Which of these 15 crystals of space group Fm-3m that contain chlorine has a band gap of 3.183 eV, within 0.200 eV? I calculated the band gap with PBEsol in VASP, one candidate at a time.

The volume per atom of each candidate is already known from earlier calculations, and I list it in the table below.

```
candidate,volume per atom (Å³)
K2LaCuCl6,27.95
K2AuSbCl6,28.72
Cs2NaLaCl6,32.42
K2InAuCl6,27.21
Rb2HfCl6,28.41
ZrNbCl6,29.09
Cs2NaBiCl6,31.49
Cs2MnCl6,28.72
K2AuPCl6,24.84
Cs2NaVCl6,26.75
Cs2AgSbCl6,29.49
Rb2ScTlCl6,32.22
K2PbClF6,20.89
Cs2PbCl6,31.44
Tl2PtCl6,25.24
```

I chose the next candidate using a trend from earlier results for crystals of space group Fm-3m that contain chlorine: where the volume per atom is larger, the band gap is mostly larger as well.

I began with Cs2MnCl6 and got 1.437 eV. Too low. I moved to Rb2ScTlCl6, whose volume per atom is larger at 32.22 Å³, and got 3.182 eV. This is the crystal I was looking for, so the search ends here.